Which of 9 films that contain phosphorus has an ionisation energy of 3.65 eV, within 0.10 eV? I calculated the ionisation energy with HSE06 in the unnamed plane-wave code, one candidate at a time.

Before choosing, it helps to look at the mean nearest-neighbour distance of the candidates, which earlier calculations have already supplied. The table below gathers them.

<table>
<tr><th>candidate</th><th>crystal structure</th><th>film</th><th>mean nearest-neighbour distance (Å)</th></tr>
<tr><td>ZnAlPS(11-20)</td><td>R3m</td><td>13.4 Å</td><td>2.3080</td></tr>
<tr><td>BaAgP(11-20)</td><td>P6_3/mmc</td><td>11.1 Å</td><td>2.7588</td></tr>
<tr><td>Sr2ZnAsP(110)</td><td>Cmc2_1</td><td>16.3 Å</td><td>2.6597</td></tr>
<tr><td>Al2Ga3SbP4(11-20)</td><td>R3m</td><td>7.9 Å</td><td>2.3671</td></tr>
<tr><td>InHgPSe(11-20)</td><td>R3m</td><td>8.4 Å</td><td>2.5174</td></tr>
<tr><td>CdSiP2(110)</td><td>I-42d</td><td>18.0 Å</td><td>2.3119</td></tr>
<tr><td>Ba2CuP2O8(001)</td><td>C2/m</td><td>13.2 Å</td><td>1.7317</td></tr>
<tr><td>Ba4P2O(110)</td><td>Cmce</td><td>6.5 Å</td><td>2.7400</td></tr>
<tr><td>Ca2PN3(001)</td><td>Cmce</td><td>16.8 Å</td><td>1.8843</td></tr>
</table>

Earlier results for films that contain phosphorus show that those with a larger mean nearest-neighbour distance mostly have a lower ionisation energy, and I used this to guide my choice.

1. The first candidate is Ba2CuP2O8(001), and its ionisation energy comes out as 6.66 eV.
2. Since the value is too high, I chose InHgPSe(11-20), with a mean nearest-neighbour distance of 2.5174 Å, which is larger. The result is 5.85 eV.
3. The value is too high, so the next candidate has a larger mean nearest-neighbour distance: BaAgP(11-20), at 2.7588 Å, giving 3.64 eV.

This crystal fits the target of 3.65 eV, and I stopped there after three runs.